## Target density: a search through crystals of space group Pnma that contain oxygen

The question is which of 16 crystals of space group Pnma that contain oxygen has a density of 7.5 g/cm³, within 0.2 g/cm³. The density is calculated with MACE-MPA-0+D3(BJ) in MACE 0.3.16, one candidate at a time.

The mean atomic mass is available for all candidates. The table shows it.

<table>
<tr><th>candidate</th><th>mean atomic mass (u)</th></tr>
<tr><td>CdSnO3</td><td>55.82</td></tr>
<tr><td>NaTaO3</td><td>50.39</td></tr>
<tr><td>LaInO3</td><td>60.35</td></tr>
<tr><td>Li3PO4</td><td>14.47</td></tr>
<tr><td>SeO3</td><td>31.74</td></tr>
<tr><td>PbZrO3</td><td>69.28</td></tr>
<tr><td>LaTa3O9</td><td>63.52</td></tr>
<tr><td>AlHO2</td><td>15.00</td></tr>
<tr><td>Li3NO4</td><td>12.35</td></tr>
<tr><td>NbVO5</td><td>31.98</td></tr>
<tr><td>HfO2</td><td>70.16</td></tr>
<tr><td>CaTiO3</td><td>27.19</td></tr>
<tr><td>MgGeO3</td><td>28.99</td></tr>
<tr><td>Li3AsO4</td><td>19.97</td></tr>
<tr><td>GdScO3</td><td>50.04</td></tr>
<tr><td>Al2SiO5</td><td>20.26</td></tr>
</table>

Among crystals of space group Pnma that contain oxygen, a higher mean atomic mass mostly goes with a higher density. Earlier results show this. The search uses it as a guide. First, NbVO5 is tried. Its density is 3.1 g/cm³. Since the value is too low, LaTa3O9 follows. Its mean atomic mass of 63.52 u is higher. The calculation gives 8.6 g/cm³. The target should lie near a mean atomic mass of 57.21 u, by a straight line through the last two results. CdSnO3 has 55.82 u, the nearest value left. The calculation gives 7.5 g/cm³. Its value meets the target of 7.5 g/cm³ within the tolerance. The search stops with this crystal.